This search uses PET-OMAD-S in UPET to find out at which share of Se replaced by N the volume per atom of ScSe (rock salt) comes to 14.7 Å³, within 0.4 Å³. Runs can be done only at 0, 25, 50, 75 and 100 %, and at no other settings.

At 25 %, the first result is 17.6 Å³. That is above the target, and a single run does not show which way to move, so a second run is made at 50 %. It gives 15.4 Å³. Right direction, but still short of the target. The next run is further along, at 100 %, and gives 11.1 Å³. The target lies between the results at 50 % and 100 %, so the next run is at 75 %, between the two. It gives 13.4 Å³. This one has no exact answer. 50 % and 75 % sit next to each other and their results enclose 14.7 Å³, but both are outside the tolerance. 50 % gives the closest value, 15.4 Å³. Drawing a straight line between the two results, the target would be reached at around 59 %.